The aim is to identify, among 12 crystals that contain indium, one with a maximum zone-centre phonon frequency without LO shift of 729 cm⁻¹ (within 20 cm⁻¹), calculating candidates one after another with r2SCAN in VASP 6.6.1. The bulk modulus of each candidate, known from earlier calculations, is listed in the following table.

```
candidate,structure,bulk modulus (GPa)
AlIn2As3,P3m1,63.1
In2AsP,P3m1,62.4
In2Pd,antifluorite,89.6
AlIn2Sb3,I-4m2,49.3
AlInAsP,Pmm2,72.8
GaInCu2O4,P-3m1,153.3
InBAsP,R3m,83.5
AlGaIn2Sb4,P-4m2,48.4
In3AuP2Te2,P-4m2,57.1
InTe,rock salt,46.4
AlGaInAs3,P3m1,67.0
AlInBi2,P-4m2,40.0
```

For crystals that contain indium, earlier results indicate that the maximum zone-centre phonon frequency without LO shift is mostly higher where the bulk modulus is higher. This relation was used to choose candidates.

Calculation starts with AlGaInAs3, which gives 361 cm⁻¹. Since the value is below the target, the next choice is In2Pd, whose bulk modulus is higher at 89.6 GPa. The result is 151 cm⁻¹. The result for In2Pd moved away from the target, contrary to the rule of thumb, so the bulk modulus is evidently not all that counts. Since the value falls short, a candidate with a higher bulk modulus comes next. That is GaInCu2O4 (153.3 GPa), which gives 742 cm⁻¹. Because this result lies within the tolerance, this crystal is the one sought, identified after three runs.